To find the biaxial strain in the (001) plane that gives AlPO4 (I-4) a minimum direct gap of 7.744 eV (within 0.006 eV), I ran GPAW 26.7.0 with HSE06@PBE at several settings. Before these runs, the structures were relaxed with a different method, r2SCAN. We can only run it at -2.25, -1.5, -0.75 and 0 %.

The first run, at 0 %, gave 7.668 eV. My first run was at an end of the range. The value came out too low. That leaves settings on one side only, so I moved to −1.5 %. It gives 7.744 eV. This lies within the tolerance of the target. The search took two runs.